Which pressure gives HfTiPb2O6 (P4mm) a lattice parameter a of 4.0108 Å, within 0.0050 Å? Runs with PBE in VASP settle it. Runs are possible only at the following settings: 0, 5, 10, 15 and 20 GPa.

A run at 10 GPa yields 3.9795 Å. 5 GPa comes next, because pressure usually shortens the lattice parameters and the value so far is too low. It gives 4.0104 Å. This is within the tolerance of the target, so the search ends.